The target is a density of 3.422 g/cm³, with a tolerance of 0.200 g/cm³, among 10 crystals of space group Cm that contain phosphorus. Each candidate is calculated in turn with rSCAN in VASP. Known values of mean atomic mass for all candidates are listed here.

| candidate | mean atomic mass (u) |
|---|---|
| In2AsP | 84 |
| In4AsP3 | 78 |
| WMoAs2P2 | 82 |
| In4As3P | 89 |
| WMoSb2P2 | 98 |
| WMoSbAsP2 | 90 |
| Ga4As3P | 67 |
| AlGaIn3As3P2 | 73 |
| AlGaIn2P4 | 56 |
| Al4As3P | 45 |

For crystals of space group Cm that contain phosphorus, earlier results suggest that the density is mostly higher where the mean atomic mass is higher. Candidates are chosen with this in mind.

1. First in line is AlGaIn3As3P2, with a density of 4.849 g/cm³.
2. Since the value is above the target, a candidate with a lower mean atomic mass is chosen: Ga4As3P, at 67 u. Its result is 5.018 g/cm³.
3. The result for Ga4As3P moved away from the target, against the rule of thumb, so mean atomic mass is not all that counts. The search goes on. With the result too high, AlGaIn2P4 follows, having a lower mean atomic mass of 56 u. It gives 4.089 g/cm³.
4. The last two results, joined by a straight line, point to a mean atomic mass near 48 u. Next is Al4As3P, whose mean atomic mass of 45 u is the closest remaining. The result is 3.398 g/cm³.

The search ends here, since this crystal meets the target of 3.422 g/cm³.